# Setting the static permittivity of TiPbBi2O6 (R3) through the biaxial strain in the (0001) plane

Target: a static permittivity of 50.13 for TiPbBi2O6 (R3), within 1.00. The setting varied is biaxial strain in the (0001) plane, and each run is carried out with PBEsol in VASP 6.6.1. Calculations can be carried out only at -1, 0, +1 and +2 %, so any answer is restricted to these settings.

The first run, at 0 %, gives 42.50.

The value is below the target. With only one point, the direction is not yet known, so the next run is at +1 %, giving 46.43.

Drawing a straight line through the two most recent points suggests about +1.9 %. The closest setting that can be used is +2 %, yielding 52.57.

The search ends without a match. Settings +1 % and +2 % are adjacent and bracket 50.13, yet both results fall outside the tolerance. Of the two, +2 % comes closest with 52.57, and linear interpolation places the target at roughly +1.6 %.